Which strain along [001] under uniaxial stress gives GaInN2 (Cm) the band gap we want?

The task is to find the strain along [001] under uniaxial stress at which GaInN2 (Cm) has a band gap of 0.49 eV, within 0.01 eV. I use PBEsol in VASP for the calculations. Runs are available at -3, -1.5, 0, +1.5 and +3 % and at no other setting.

My first run, at -1.5 %, gives 0.67 eV.
I am above the target and do not yet know in which direction to go. At 0 % I get 0.59 eV.
A straight line through the last two runs reaches the target at about +1.9 %. The nearest setting available is +1.5 %, and it gives 0.50 eV.
That is within the tolerance, which ends the search.